# Candidate search for a given refractive index among crystals that contain silicon

The question is which of 8 crystals that contain silicon reaches a refractive index of 2.52 within 0.02. Calculations with AK13 in VASP address one candidate at a time. All crystal structures come from a prior relaxation with r2SCAN. The band gap of each candidate is known from earlier calculations:

| candidate | structure | band gap (eV) |
|---|---|---|
| Mg2SiGeP4 | I-4 | 2.341 |
| NaCdAgSiS4 | I-4 | 3.018 |
| MgSiAsP | I2_12_12_1 | 2.477 |
| LiCdAgSiS4 | I-4 | 3.087 |
| CdCu2SiSeS3 | Cm | 1.814 |
| SiC | zinc blende | 2.189 |
| CdCuAgSiS4 | I-4 | 1.969 |
| CdSiO3 | R-3 | 3.561 |

Among crystals that contain silicon, a larger band gap mostly goes with a lower refractive index, according to earlier results. The search uses this.

Candidate 1, CdSiO3: refractive index 1.89. That is too low. Next comes a crystal with a smaller band gap: SiC, at 2.189 eV. It gives 2.53. With a target of 2.52, this crystal meets the criterion, and no further crystals are needed.